Target for TaSe2 (CdI2 type): a density of 8.56 g/cm³, within 0.02 g/cm³. I change the biaxial strain in the (0001) plane and calculate each setting with r2SCAN+rVV10 in VASP 6.6.1. For this, I am restricted to runs at -3, -2, -1 and 0 %.

At −2 % the result is 8.68 g/cm³.

The current value is too high, and stretching a crystal usually lowers its density. That points me to 0 %, which came out at 8.43 g/cm³.

The last two runs, joined by a straight line, point to about −1.0 %. The closest I can take is −1 %, which gives 8.55 g/cm³.

That matches 8.56 g/cm³ within tolerance. Done.